I want to find the pressure at which the shortest interatomic distance of Ga2Se3 (Cc) reaches 2.318 Å, within 0.003 Å, using PBEsol calculations in the unnamed code. Runs are possible at -1, 0, 0.3, 0.7, 1.5, 3, 5, 7.5 and 10 GPa and at no other setting.

Run 1 at 0 GPa: 2.343 Å. So far the result is too high. I know that pressure usually brings the atoms closer together, so the next setting to try was 0.3 GPa. It gave 2.341 Å. A straight line through the last two runs reaches the target at about 3.75 GPa. The nearest setting available is 3 GPa, which gives 2.328 Å. The linear estimate from the last two runs is about 5.08 GPa. I used 5 GPa, the closest setting, and got 2.319 Å. Close enough to 2.318 Å. Search done.